I am searching 9 sheets that contain bismuth for an electron affinity of 4.471 eV, within 0.030 eV, calculating one candidate at a time with HSE06@PBE in GPAW 26.7.0. Before these runs, the structures were relaxed with r2SCAN. From earlier calculations I already have the band gap of each candidate:

| candidate | band gap (eV) |
|---|---|
| BiSbSe3 | 1.119 |
| Bi2Sb2Te4SeS | 1.174 |
| GeBiSbS4 | 1.060 |
| BiOF | 5.176 |
| BiSb3Te3Se3 | 0.925 |
| GeBiSbSe4 | 1.042 |
| BiBr3 | 3.780 |
| GeBiSbTe4 | 1.207 |
| BiClO | 3.741 |

For sheets that contain bismuth, earlier results suggest that when the band gap is larger, the electron affinity is mostly smaller. That guides my next pick. The first candidate is BiBr3, and its electron affinity comes out as 3.990 eV. That falls short, so I went to a smaller band gap with BiClO (3.741 eV): 4.413 eV. Too low. I moved to GeBiSbTe4, whose band gap is smaller (1.207 eV), and got 4.007 eV. GeBiSbTe4 went the wrong way, contrary to the rule of thumb. Clearly the band gap is not the only factor. To bring the value up I chose BiSb3Te3Se3, whose band gap of 0.925 eV is smaller. Its result is 4.470 eV. Close enough to 4.471 eV. This is the one.